The question here is at which biaxial strain in the (0001) plane the density of states near the Fermi level of PtMoTe4 (P-6m2) reaches 0.425 states/eV per atom, within 0.006 states/eV per atom. We answer it with rev-vdW-DF2 calculations in Quantum ESPRESSO. The choice is limited to -2, -1, 0, +1 and +2 %. Runs at other settings are not possible.

At +1 %, the first calculation gives 0.498 states/eV per atom. The result lies above the target, but a single run says nothing about the direction. A second run at -1 % gives 0.424 states/eV per atom. With this result inside the tolerance, the search is complete. It took two runs in total.